We want to know the biaxial strain in the (0001) plane at which Nb5MoN6 (P-6m2) has an in-plane stress of 5.3 GPa, to within 1.0 GPa. The runs below were done with MACE-MPA-0 in MACE. Results can be looked up for the settings -1.6, -0.8, +0.8 and +1.6 %, but not for any intermediate setting.

The first run, at +1.6 %, gives 11.6 GPa.

At this point the result is too high. It is known that more stretching needs more tensile stress. The search therefore continues with +0.8 %, and the value becomes 6.0 GPa.

That is close enough to the target of 5.3 GPa, and the search ends after two runs.